Pressure and the volume per atom of K4NaCl5 (I4/m)

The runs below seek the pressure at which K4NaCl5 (I4/m) has a volume per atom of 26.139 Å³, within 0.400 Å³. All of them were carried out with MACE-MPA-0 in MACE. Because runs are possible only at 0, 2, 4 and 8 GPa, any setting outside this list lies beyond what the data set can address.

A first calculation at 0 GPa returns 30.950 Å³. The result up to here was too high. Given that pressure lowers the volume per atom, the appropriate next setting was 2 GPa, and it gave 28.000 Å³. A linear estimate from the last two runs places the target near 3.3 GPa, so the next run is made at the nearest available setting, 4 GPa. It yields 26.067 Å³. The result falls within the tolerance around the target 26.139 Å³, which ended the search after three runs.